Task: find the biaxial strain in the (001) plane at which LiCr2InF8 (I422) has an in-plane stress of 1.95 GPa ± 0.20 GPa, using CHGNet 0.3.0 in the chgnet package. Calculations are limited to the settings -2.4, -1.2, +1.2 and +2.4 %.

The run at −1.2 % comes first and returns −1.47 GPa. So far the result is too low, and more stretching needs more tensile stress. The search therefore moves to +1.2 % and obtains 1.11 GPa. The linear estimate from the last two runs is about +2.0 %, so the next run is at +2.4 %, the closest available setting: 1.92 GPa. The result is close enough to 1.95 GPa, and the search ends here.